At which share of Al replaced by Ti does the volume per atom of Al2O3 (R-3c) reach 9.8 Å³, within 0.1 Å³? We answer this with calculations using PBEsol in the unnamed plane-wave code. Only a fixed set of settings is available. These are 0, 25, 50, 75 and 100 %.

The first setting tried is 25 %. It yields 9.1 Å³.

We are below the target. With one run, the trend is unknown. The next run is at 75 % and gives 9.8 Å³. The result agrees with 9.8 Å³ within the tolerance. The search ends after two runs.